At what biaxial strain in the (0001) plane does the volume per atom of HfSiO4 (P-6m2) reach 22.038 Å³, within 0.060 Å³? We answer this with r2SCAN+rVV10 calculations in VASP. Runs are limited to -4.5, -3, -1.5 and 0 %, and no intermediate settings are available.

We begin at 0 %, which gives 22.745 Å³. So far the value is too high. It is known that stretching a crystal usually gives it more volume. The search therefore moves to -1.5 %, which gives 22.470 Å³. From the last two runs, a linear estimate puts the target at roughly -3.9 %. The run at -4.5 %, the nearest available setting, gives 21.862 Å³. The last two results define a straight line that meets the target at about -3.6 %. At -3 %, the nearest setting available, the value is 22.177 Å³. None of the available settings gives a result within the tolerance of the target value. The target, 22.038 Å³, lies between the results for -4.5 % and -3 %, which are adjacent settings. The closest result is 22.177 Å³, for -3 %, and a straight line between the two results meets the target at about -3.7 %.